A search over the biaxial strain in the (111) plane for a wanted electronic permittivity of SiC (zinc blende)

The question here is which biaxial strain in the (111) plane gives SiC (zinc blende) an electronic permittivity of 7.09, to within 0.01. Calculations with PBEsol, run in Quantum ESPRESSO 7.5, are used to answer it. Calculations are available only at the following settings: 0, +1, +2 and +3 %.

The first run, at 0 %, gives 7.04.

The starting setting was the most extreme one available, and the value it produced was too low. It follows that the answer must lie among the settings on one side only. The next step therefore takes +1 %, with the result 7.09. The result lies close enough to the target of 7.09, and the search stops after two runs.